To find the pressure giving KBiF6 (P4_2/mcm) a lattice parameter a of 5.1934 Å (tolerance 0.0100 Å), a series of PBEsol calculations was run in VASP. Calculations are available only at the following settings: 0, 2, 4 and 8 GPa.

The search starts at 0 GPa, with a result of 5.4074 Å. Pressure usually shortens the lattice parameters, and the value so far is too high. The next run accordingly uses 2 GPa and yields 5.3171 Å. A straight line through the last two points meets the target at about 4.7 GPa, so the next run is at 4 GPa, the nearest available setting. It gives 5.2671 Å. The linear estimate is 6.9 GPa. The next run is therefore at 8 GPa, and it gives 5.1995 Å. This meets the target of 5.1934 Å within the tolerance, and the search stops here.